The mean nearest-neighbour distance of Ga2SeS (P3m1) is to reach 2.412 Å, within 0.001 Å, by a suitable choice of strain along [1-100] under uniaxial stress. Calculations with PBE+D3(BJ) in GPAW find it. Runs are possible only at -1, 0, +1 and +2 %.

We begin at 0 % and obtain 2.418 Å.

So far the result is too high, and stretching a crystal usually moves its atoms apart. This points to −1 %, which gives 2.412 Å. This is within the tolerance, and the search stops here, after two runs.